**Reaching a set density in AlAgSe2 (I-42d) by changing the pressure**

Target: a density of 5.272 g/cm³ for AlAgSe2 (I-42d), with a tolerance of 0.007 g/cm³. We vary the pressure and calculate each case with PBEsol+D3(BJ) in GPAW. The settings we can actually compute are 0, 0.5, 1, 1.5 and 2 GPa, and no others.

At 0 GPa the result is 5.202 g/cm³. The current value is too low, and pressure raises the density. So the next run uses 1 GPa. The result is 5.276 g/cm³. That is within the tolerance, so the search stops here.